Goal: a lattice parameter c of 26.99 Å ± 0.01 Å for TaNbRu2 (P4mm), by varying the pressure. Calculations: r2SCAN, the unnamed code. The calculations can be run at 0, 2, 4 and 8 GPa and at no other setting.

At 0 GPa: 27.28 Å. The value is too high. Since pressure usually shortens the lattice parameters, the next setting is 4 GPa, which gives 27.13 Å. A linear estimate puts the target at about 7.7 GPa, so 8 GPa is next and gives 26.99 Å. This matches 26.99 Å within the tolerance. The search ends after three runs.

Each run described so far appears below, first to last.

```
pressure (GPa)  c (Å)
0               27.28
4               27.13
8               26.99
```